A band gap of 2.81 eV, to within 0.20 eV, is the aim of a search among 16 crystals of space group Cm. Candidates are calculated one at a time with GLLB-SC in GPAW 26.7.0. The geometries were taken from an earlier relaxation with r2SCAN. Each candidate is listed below with its mean atomic mass, known in advance.

```
candidate	mean atomic mass (u)
SnPb2Te2S	136.73
Mg2ZnCdSe2S2	56.06
ZnCd5S6	68.32
ZnCd3Te4	114.13
ZnCd3Te2Se2	101.97
Si3Ge5	55.93
ZrHf2TiO8	52.01
Al3In2BN6	33.79
Cd5SeS4	76.93
Zn3HgTe2Se2	101.23
Mg6Se5S	47.73
Cd2TeSe	107.85
Zn3HgTe4	113.39
Zn2BeHg3Te6	125.60
Mg2ZnCdSeS3	50.19
Hf2Ti2SeS7	63.01
```

Among crystals of space group Cm, a smaller band gap is mostly seen where the mean atomic mass is higher, according to earlier results. This guides the selection.

The search starts with SnPb2Te2S, giving 0.91 eV.

The value lies below the target. The next candidate, Zn3HgTe2Se2, has a lower mean atomic mass (101.23 u) and yields 0.75 eV.

Against the rule of thumb, the result for Zn3HgTe2Se2 lies further from the target, so other factors besides the mean atomic mass must play a role. The search continues. As the value is too low, Si3Ge5 is calculated next, its mean atomic mass being lower at 55.93 u. The result is 0.50 eV.

Contrary to the rule of thumb, Si3Ge5 gives a value further from the target, which shows that the mean atomic mass is not the only factor. The search goes on. As the value is too low, Al3In2BN6 is calculated next, its mean atomic mass being lower at 33.79 u. The result is 2.83 eV.

With this result, the search is concluded. This crystal meets the target.